Target: minimum direct gap of BN (P6_3/mmc) equal to 3.46 eV, within 0.01 eV. The pressure needed is found from rev-vdW-DF2 calculations in VASP. Calculations can be carried out at 0, 0.5, 1 and 2 GPa and at no other settings.

Starting at 0 GPa, a value of 3.52 eV is found. The first run was made at an end of the available range and gave a value that was too high, so only settings on one side remain. 0.5 GPa was run next and gave 3.46 eV. This falls within the tolerance, so no further settings were tried.